Search of crystals of three elements for a set value of shear modulus

Among 10 crystals of three elements, one with a shear modulus of 49.79 GPa is wanted, to within 4.00 GPa. The shear modulus is obtained for each candidate in turn with LDA, using GPAW 26.7.0.

Values of the mean nearest-neighbour distance for all candidates, obtained in earlier calculations, are collected in the table below.

```
candidate         structure  mean nearest-neighbour distance (Å)
LuBSe3                 R-3c                               2.0971
HfSnO3     cubic perovskite                               2.2048
ScB2C2               P4/mbm                               1.6914
SrLiAs                P-6m2                               2.7484
YZnPb          half-Heusler                               2.8350
Na2Mg3Te4             P-43m                               2.8381
SrTiO3     cubic perovskite                               2.0905
TaGaCu2             Heusler                               2.5865
KYS2                   R-3m                               2.8066
AlInAs2                 R3m                               2.4771
```

The choice is guided by earlier results for crystals of three elements: within that group, those with a larger mean nearest-neighbour distance mostly show a lower shear modulus.

The first calculation, for Na2Mg3Te4, yields 8.44 GPa. The value is too low. A crystal with a smaller mean nearest-neighbour distance is taken next, AlInAs2 (2.4771 Å), and gives 34.05 GPa. Joining the last two results by a straight line gives a mean nearest-neighbour distance of about 2.2552 Å for the target. HfSnO3, with 2.2048 Å, is the closest of those remaining and gives 90.00 GPa. The search ends here without a result. By the rule applied and the data gathered, the mean nearest-neighbour distance of the wanted crystal ought to lie between 2.2048 Å and 2.4771 Å. No remaining candidate has a value in this window. The closest approach was 34.05 GPa, for AlInAs2.